The task is to find, among 10 films with (010) faces that contain oxygen, one whose electron affinity is 2.6 eV within 0.1 eV. Calculations use PBEsol in CP2K, one crystal at a time.

The table lists the band gap of every candidate, taken from earlier calculations.

| candidate | crystal structure | film | band gap (eV) |
|---|---|---|---|
| AlHO2(010) | Pnma | 7.1 Å | 3.909 |
| Zn2CdO3(010) | Imm2 | 10.0 Å | 0.766 |
| ZnCdO2(010) | Pmc2_1 | 6.0 Å | 1.040 |
| CdPbO2(010) | P2_1/m | 4.0 Å | 2.212 |
| HfSiO4(010) | Cmmm | 9.8 Å | 1.058 |
| Ta2O5(010) | Cmmm | 6.5 Å | 1.908 |
| HfWN2O2(010) | Pc | 15.1 Å | 1.649 |
| HfSnO4(010) | P2_1/m | 5.2 Å | 1.446 |
| GeSnO4(010) | Cmmm | 6.6 Å | 0.978 |
| ZrHfO4(010) | Pc | 15.7 Å | 3.690 |

Among films with (010) faces that contain oxygen, a larger band gap has mostly gone with a smaller electron affinity in earlier results, and the choice follows this. Calculated first, Zn2CdO3(010) has an electron affinity of 5.4 eV. Too high, so next is ZrHfO4(010), with its larger band gap (3.690 eV). It comes out at 3.7 eV. Above the target. A larger band gap is tried with AlHO2(010) (3.909 eV), which gives 2.6 eV. With this result the search is complete: this crystal meets 2.6 eV.